For SiC (P3m1), the pressure is varied until the lattice parameter a comes to 3.0802 Å within 0.0010 Å. Method: EDIP, program: LAMMPS 22 Jul 2025. The available settings are limited to 0, 1.5, 3 and 4.5 GPa.

A first run at 4.5 GPa gives 3.0644 Å. Because pressure usually shortens the lattice parameters, and the value obtained so far is too low, the search was moved to 1.5 GPa. This run gave 3.0778 Å. The last step went the right way but not far enough, so 0 GPa is tried next. It gives 3.0846 Å. Neither 0 GPa nor 1.5 GPa gives a result within the tolerance, although the target of 3.0802 Å lies between their results and no setting exists between the two. Closest result: 3.0778 Å, for 1.5 GPa. The target would be reached at about 1.0 GPa on a straight line between the two results.

All runs described above are listed below in the order in which they were carried out.

| pressure (GPa) | a (Å) |
|---|---|
| 4.5 | 3.0644 |
| 1.5 | 3.0778 |
| 0 | 3.0846 |